We determine, with PBE in the unnamed code, the pressure at which YAlO3 (R32) attains a volume per atom of 11.383 Å³ to within 0.020 Å³. The accessible settings are restricted to 0, 2, 4, 6 and 8 GPa.

We begin at 0 GPa and obtain 11.643 Å³. With the value too high, the next step follows from physics: pressure lowers the volume per atom. Hence 2 GPa, giving 11.509 Å³.

The linear estimate is about 3.9 GPa. Its nearest available setting, 4 GPa, returns 11.382 Å³. This meets the target of 11.383 Å³ within tolerance, ending the search after three runs.

The complete sequence of runs is given in the following table.

<table>
<tr><th>pressure (GPa)</th><th>volume per atom (Å³)</th></tr>
<tr><td>0</td><td>11.643</td></tr>
<tr><td>2</td><td>11.509</td></tr>
<tr><td>4</td><td>11.382</td></tr>
</table>